The task is to find the strain along [001] under uniaxial stress that puts the minimum direct gap of Al2Ga2GeO8 (C2/m) at 2.737 eV, with a tolerance of 0.009 eV. We calculate with PBE, using SIESTA. The available settings are -2.4, -1.2, 0, +1.2 and +2.4 %. There are no runs at any other setting.

Starting point: -2.4 %, which gives 2.800 eV. We started at one end of the settings and landed too high. So the search continues on the only side left, with -1.2 %, giving 2.761 eV. A straight line through the last two runs reaches the target at about -0.5 %. The nearest available setting is 0 %, which gives 2.718 eV. Between -1.2 % and 0 % there is no further setting, and the target of 2.737 eV lies between their results. Neither is close enough. The nearest is 0 % with 2.718 eV, and a straight line through the two results crosses 2.737 eV at about -0.5 %.